**Target mean nearest-neighbour distance among crystals that contain cadmium**

Task: find which of 10 crystals that contain cadmium has a mean nearest-neighbour distance of 2.799 Å within 0.030 Å, calculating the mean nearest-neighbour distance with rVV10 in the unnamed plane-wave code for one candidate at a time.

Candidates with their known mean atomic mass:

```
candidate     structure  mean atomic mass (u)
CdCN2              R-3m                    38
ZnCdO2           P4/mmm                    52
CdGeS2           P4/mmm                    62
Cd6Sn2Te3Se5         Pm                   106
Cd2TeSe            P4mm                   108
CdSn5S6              Pm                    75
ZnCdPb2O4          I4mm                    82
CdTe          rock salt                   120
Cd2SeS           P4/mmm                    84
CdI2               R-3m                   122
```

Earlier results for crystals that contain cadmium show that those with a higher mean atomic mass mostly have a larger mean nearest-neighbour distance. This guides the choice. The first run, for CdGeS2, gives 2.757 Å. Too low. Next is CdSn5S6, whose mean atomic mass is higher (75 u). Result: 2.679 Å. The result for CdSn5S6 moved away from the target, against the rule of thumb, so mean atomic mass is not all that counts. The search continues. To raise the result, we chose ZnCdPb2O4, whose mean atomic mass is higher (82 u). This gives 2.219 Å. The rule of thumb fails for ZnCdPb2O4: its result is further from the target. Mean atomic mass does not settle it, so the search continues. Being too low, the result led to the choice of CdI2, a crystal with a higher mean atomic mass of 122 u, which yielded 3.043 Å. The last two results, joined by a straight line, point to a mean atomic mass near 110 u. Cd2TeSe, at 108 u, comes nearest and gives 2.799 Å. This is the crystal sought. The search took five runs.